The search covers 8 crystals of space group P-4m2 for a basal-plane lattice thermal conductivity at 300 K of 15.0 W/(m K), within 2.0 W/(m K). Each candidate is run separately with PET-MAD-S 1.6 in UPET.

From earlier calculations, the candidates have the following transverse speeds of sound:

```
candidate	transverse speed of sound (km/s)
CdZnS2	2.25
MgCdSe2	1.96
AlInP2	3.17
TiSnC2	3.33
MgHgSe2	1.66
MgZnSe2	2.32
AlInAs2	2.57
ScInN2	3.09
```

The choice is guided by earlier results for crystals of space group P-4m2: a higher transverse speed of sound has mostly come with a higher basal-plane lattice thermal conductivity at 300 K. The first candidate, AlInAs2, gives 27.8 W/(m K). The result is too high. Next comes MgZnSe2, whose transverse speed of sound is lower (2.32 km/s). It gives 17.9 W/(m K). A straight line through the two latest results reaches the target at a transverse speed of sound of about 2.25 km/s. Next is CdZnS2, the closest left at 2.25 km/s, giving 14.3 W/(m K). The result meets the target of 15.0 W/(m K), which ends the search with this crystal.